### Finding the biaxial strain in the (100) plane at which BaSrHfTiO6 (Pmmm) reaches a chosen density

Calculations with r2SCAN in the unnamed plane-wave code are used to find out which biaxial strain in the (100) plane brings the density of BaSrHfTiO6 (Pmmm) to 6.94 g/cm³, to within 0.02 g/cm³. Calculations can only be carried out at the following settings: -2, -1, 0, +1 and +2 %.

A first run is made at 0 %, and it gives 6.84 g/cm³.
Because stretching a crystal usually lowers its density, and the value at this point is too low, it makes sense to move to -2 %. This run gave 7.04 g/cm³.
A straight line through the last two runs reaches the target at about -1.0 %. The nearest setting available is -1 %, which gives 6.94 g/cm³.
The result is within the tolerance, so the search is complete after three runs.